Calculations with PET-OMAD-S in UPET 0.3.1 are carried out at several values of the strain along [100] under uniaxial stress until the volume per atom of PdPt3Si2Ge2 (Pm) lies within 0.005 Å³ of 15.437 Å³. Calculations are available at the following settings only: -1.6, -0.8, 0, +0.8 and +1.6 %.

The first calculation, at +1.6 %, yields 15.505 Å³.

The search has so far produced a value that is too high. Because stretching a crystal usually gives it more volume, it proceeds to 0 %, where the result is 15.448 Å³.

Further along in the same direction, at -1.6 %, the result is 15.396 Å³.

Since the results at -1.6 % and 0 % bracket the target, -0.8 %, which lies between the two, is tried next and gives 15.421 Å³.

Between the adjacent settings -0.8 % and 0 % the result passes through the target of 15.437 Å³, but neither value is within the tolerance. The best available is 0 %, at 15.448 Å³. By linear interpolation the target would be reached at about -0.33 %.